Matching a wanted minimum direct gap within crystals of space group R-3m

Among 14 crystals of space group R-3m, one with a minimum direct gap of 1.869 eV (tolerance 0.200 eV) is sought. Each candidate is calculated separately, HSE06@PBE in GPAW 26.7.0. The crystal structures had been relaxed with r2SCAN before these calculations.

Already available for all candidates is the mean atomic mass:

```
candidate  mean atomic mass (u)
Ba2PCl                       85
SrCN2                        32
MgCN2                        16
Ba2MgB2O6                    38
KBiO2                        70
Li4HgP2                      41
CdCN2                        38
GaAgO2                       52
AgBiO2                       87
LaOF                         58
CaCN2                        20
SrCa2P2O8                    28
NaYS2                        44
GaP                          50
```

For crystals of space group R-3m, earlier results link mean atomic mass and minimum direct gap: where the mean atomic mass is higher, the minimum direct gap is mostly smaller. This sets the order of the search.

1. MgCN2 is calculated first and gives 5.864 eV.
2. To bring the value down, KBiO2 is chosen for its higher mean atomic mass (70 u). Result: 2.886 eV.
3. Too high, so a crystal with a higher mean atomic mass is next: Ba2PCl (mean atomic mass 85 u). It gives 1.930 eV.

This crystal meets the target within the tolerance. The search stops here.